The biaxial strain in the (0001) plane at which AlGa2N3 (P3m1) reaches a given c-axis lattice thermal conductivity at 300 K

The task is to find the biaxial strain in the (0001) plane at which AlGa2N3 (P3m1) has a c-axis lattice thermal conductivity at 300 K of 75.93 W/(m K), within 1.00 W/(m K). The runs use PET-OMAD-S in UPET. The calculations can be done at -1, 0, +1 and +2 % and at no other setting.

A first calculation at 0 % yields 92.94 W/(m K). A second run is needed to find the direction, since the value is too high. At -1 % it gives 100.06 W/(m K). Draw a straight line through the last two results. It meets the target at roughly +2.4 %. Next run: +2 %, giving 76.28 W/(m K). This lies within the tolerance. The search ends.